**Finding the pressure that gives GaAlSb2 (P-4m2) a target density**

At which pressure does the density of GaAlSb2 (P-4m2) come to 5.258 g/cm³, within 0.020 g/cm³? We answer this with calculations using PET-OMAD-S in UPET 0.3.1. We restrict the calculations to the settings 0, 1, 2 and 4 GPa, since the setup admits no others.

We begin with a run at 0 GPa. It gives 4.899 g/cm³.

The current value is too low. Since pressure raises the density, the search moves to 2 GPa, which gives 5.083 g/cm³.

A straight line through the two latest runs points to about 3.9 GPa. The closest available setting, 4 GPa, returns 5.249 g/cm³.

With 5.249 g/cm³ at 4 GPa, we reach the target of 5.258 g/cm³. We stop after three runs.